### Searching crystals that contain gallium for a wanted formation energy

The task is to find a crystal among 9 crystals that contain gallium whose formation energy is -0.301 eV/atom. A deviation of 0.020 eV/atom is allowed. We calculate one candidate after another with PBE in VASP 6.6.1. The table below lists the candidates with their known mean atomic mass.

| candidate | mean atomic mass (u) |
|---|---|
| AlGaSbN (Pmc2_1) | 58 |
| Ga2MoB2 (Imm2) | 51 |
| Sc6GaN7 (Immm) | 31 |
| GaBiSb2Se6 (P1) | 100 |
| Al2GaAsP2 (P3m1) | 43 |
| Al3GaAsP3 (Cm) | 40 |
| GaIn3N4 (Pm) | 59 |
| AlGa3SbP3 (Amm2) | 56 |
| ScAl2Ga3As6 (P31m) | 63 |

Earlier results for crystals that contain gallium show a trend. Those with a higher mean atomic mass mostly have a higher formation energy. We use this to choose the next candidate. First comes ScAl2Ga3As6. The calculated formation energy is -0.444 eV/atom. We are below the target. Next is GaBiSb2Se6, with a higher mean atomic mass of 100 u. Its result is -0.301 eV/atom. The tolerance is met. We have found the crystal we were looking for.